Calculations with rigid-ion Morse in LAMMPS were run to find the biaxial strain in the (100) plane that brings the minimum optical phonon frequency of MgSiO3 (C2/m) to 127.36 cm⁻¹, within 2.00 cm⁻¹. Only the following settings are available for the runs: -3, -1.5, 0, +1.5 and +3 %.

With the first setting, 0 %, the value is 150.22 cm⁻¹.

Since the value is too high and the direction is not yet known, a second run follows at -1.5 %, giving 140.05 cm⁻¹.

The last two runs, joined by a straight line, point to about -3.4 %. Taking the nearest setting, -3 %, gives 126.34 cm⁻¹.

That is close enough to 127.36 cm⁻¹, so the search stops after three runs.